The task is to find the biaxial strain in the (001) plane that brings the band gap of Si (diamond) to 0.373 eV, within 0.010 eV, with PBEsol calculations in VASP 6.6.1. Calculations are available only at -2.4, -1.6, -0.8 and 0 %.

The first run, at 0 %, gives 0.462 eV.

The first run, at the extreme end of the available settings, gives a value above the target, so only the settings on one side remain. The next is -0.8 %, which gives 0.367 eV.

The search thus ends after two runs, the target of 0.373 eV being met within the tolerance.